The density of states near the Fermi level of crystals of space group F-43m that contain nickel and the search for a target value

The question is which of 17 crystals of space group F-43m that contain nickel reaches a density of states near the Fermi level of 1.176 states/eV per atom, to within 0.040 states/eV per atom. Each candidate is calculated in turn using PBE in Quantum ESPRESSO.

Earlier calculations give the following values of mean nearest-neighbour distance for the candidates.

| candidate | mean nearest-neighbour distance (Å) |
|---|---|
| NiCu2Ag | 2.58 |
| TiTaNi4 | 2.52 |
| Li2InNi | 2.69 |
| AlFeNiRu | 2.55 |
| Ni2AgSn | 2.70 |
| AlCoNiCu | 2.48 |
| GaNiCuPd | 2.57 |
| AlNiCuAg | 2.61 |
| LiInCdNi | 2.76 |
| CoNi2Mo | 2.50 |
| GaNiCuAg | 2.61 |
| NiCuAgSn | 2.71 |
| AlCoNiIr | 2.53 |
| AlCdNiCu | 2.66 |
| TiNiWMo | 2.68 |
| CoNi2Pd | 2.52 |
| ZrNi5 | 2.49 |

Among crystals of space group F-43m that contain nickel, a larger mean nearest-neighbour distance has mostly come with a lower density of states near the Fermi level in earlier results. The search used this to decide which candidate to try.

AlCoNiIr is calculated first, with a result of 0.753 states/eV per atom. Too low, so a crystal with a smaller mean nearest-neighbour distance is tried: AlCoNiCu, at 2.48 Å, which gives 1.291 states/eV per atom. A straight line through the last two results puts the target at a mean nearest-neighbour distance of about 2.49 Å. Of the remaining candidates, ZrNi5 comes nearest (2.49 Å), and it gives 1.159 states/eV per atom. The result matches the target of 1.176 states/eV per atom within the tolerance, so this crystal is the one sought.